### Screening crystals that contain copper by transverse speed of sound

Among 12 crystals that contain copper, we look for a transverse speed of sound of 2.69 km/s with a tolerance of 0.03 km/s. The transverse speed of sound of each candidate is calculated with MEAM in LAMMPS, one at a time.

Before choosing, we collect what is already known. Earlier calculations provide the mean nearest-neighbour distance for each candidate:

```
candidate           mean nearest-neighbour distance (Å)
CoCu (Pmm2)                                       2.513
Cu3Pt2 (R-3m)                                     2.597
CoCu (Amm2)                                       2.512
CoCu4 (C2/m)                                      2.538
CoCu2 (fluorite)                                  2.388
CoCu3 (Pmmm)                                      2.529
Cu5Pt (C2/m)                                      2.564
Co5Cu (P-6m2)                                     2.495
CoCu (P-3m1)                                      2.502
CoCu3 (Cu3Au type)                                2.555
CoCu5 (P2/m)                                      2.540
Co2Cu (CdI2 type)                                 2.495
```

Among crystals that contain copper, a larger mean nearest-neighbour distance mostly goes with a lower transverse speed of sound, as earlier results show. We use this to choose among the candidates. First, Co5Cu is calculated. The result is a transverse speed of sound of 3.01 km/s. This is too high, so the next candidate should have a larger mean nearest-neighbour distance. We take CoCu3 (Cu3Au type), whose mean nearest-neighbour distance is 2.555 Å. It gives 2.71 km/s. The result lies within the tolerance around the target, which makes this crystal the answer to the search.